Finding the wanted maximum zone-centre phonon frequency without LO shift among crystals that contain vanadium

Which of 9 crystals that contain vanadium has a maximum zone-centre phonon frequency without LO shift of 829.49 cm⁻¹, within 20.00 cm⁻¹? We calculate the maximum zone-centre phonon frequency without LO shift for one candidate at a time with PET-OMat-S in UPET 0.3.1.

The following table gives the known mean atomic mass for each candidate.

```
candidate   structure  mean atomic mass (u)
ScV2BrN2        P-6m2                  42.5
ZrVC2          P4/mmm                  41.5
NaMgVO4          Cmcm                  23.2
NbV3O8           P2/m                  31.1
Hf6VSiC4        P-6m2                  99.8
LaVBN          P4/nmm                  53.7
V2Co3PtSi2         Pm                  66.2
V2AgSb3         P-4m2                  95.8
HfTi2VN4         P2/m                  47.6
```

Earlier results for crystals that contain vanadium suggest a rule. Those with a higher mean atomic mass mostly show a lower maximum zone-centre phonon frequency without LO shift, and this steers the choice.

The search begins with NaMgVO4, which gives 898.90 cm⁻¹.

The value is too high. NbV3O8, with a higher mean atomic mass of 31.1 u, comes next and gives 838.91 cm⁻¹.

The result matches the target of 829.49 cm⁻¹, so this is the crystal sought. The search ends after two runs.